One candidate at a time, PBE runs in VASP 6.6.1 look for a crystal among 12 crystals of space group P3m1 that contain sulfur with a density of 7.21 g/cm³, within 0.10 g/cm³. Below, the mean atomic mass of each candidate, known in advance.

| candidate | mean atomic mass (u) |
|---|---|
| Ge8Sn4Te8Se3S | 97.7 |
| Zn4Hg4SeS7 | 85.5 |
| Cd2PbSeS2 | 95.9 |
| Cd2SeS | 84.0 |
| CoPd3Te2SeS | 93.1 |
| MgCdSeS | 61.9 |
| BePb2SeS2 | 94.4 |
| Mg2Cd2TeS3 | 62.2 |
| Hg2PbSeS2 | 125.2 |
| Cd8Se3S5 | 81.0 |
| Hg4SeS3 | 122.2 |
| Zn3Cd3TeS5 | 68.4 |

Earlier results for crystals of space group P3m1 that contain sulfur show that a higher mean atomic mass mostly goes with a higher density, which guides the choice. The first candidate, Mg2Cd2TeS3, gives 3.85 g/cm³. To go up, the next choice is Hg4SeS3, whose mean atomic mass of 122.2 u is higher. It gives 7.26 g/cm³. This is the crystal that was wanted, and the search ends.